# Identification of a crystal with a given minimum direct gap among crystals that contain selenium

This entry searches 13 crystals that contain selenium for a minimum direct gap of 1.48 eV, allowing a deviation of 0.05 eV. Each candidate is calculated separately with PBEsol+D3(BJ) in GPAW.

For each of the candidates, the formation energy is already known from previous calculations and is shown below.

```
candidate,formation energy (eV/atom)
Ga4TeSeS2 (P3m1),-0.5199
AlHgAsSe (R3m),-0.2874
Cd3SnTeSe3 (P3m1),-0.3111
Zn3SeS2 (P6_3mc),-0.7731
AlCdAsSe (R3m),-0.4187
MgCd3TeSe3 (P3m1),-0.5487
BeCdSeS (P3m1),-0.6000
ZnAlAsSe (R3m),-0.4815
Zn2SeS (P3m1),-0.7281
BeCd3TeSe3 (P3m1),-0.4273
Zn2SeS (R3m),-0.7300
Li2Ga2TeSe3 (C2),-0.7706
Al4TeSe2S (P3m1),-0.5428
```

The selection is guided by a trend found earlier for crystals that contain selenium: those with a higher formation energy tend to have a smaller minimum direct gap.

1. The first candidate is Li2Ga2TeSe3, for which the minimum direct gap comes out as 2.06 eV.
2. As the result exceeds the target, the next candidate should have a higher formation energy. BeCdSeS, with −0.6000 eV/atom, gives 1.01 eV.
3. The last two results, joined by a straight line, suggest a formation energy of about −0.6764 eV/atom. Among the candidates not yet calculated, Zn2SeS (P3m1) (−0.7281 eV/atom) is closest. It gives 1.53 eV.

The search thus ends with this crystal, whose value matches the target of 1.48 eV within the tolerance.